The pressure at which the mean nearest-neighbour distance of ZnS (zinc blende) reaches 2.323 Å, within 0.002 Å, was determined from Stillinger-Weber calculations performed with LAMMPS. The available settings are restricted to 0, 2, 4 and 6 GPa.

A value of 2.341 Å resulted from the initial run at 0 GPa.

The value obtained so far was too high. Since pressure usually brings the atoms closer together, the search moved to 2 GPa, which gave 2.324 Å. The deviation from the target of 2.323 Å is smaller than the tolerance, and the search was stopped at this point.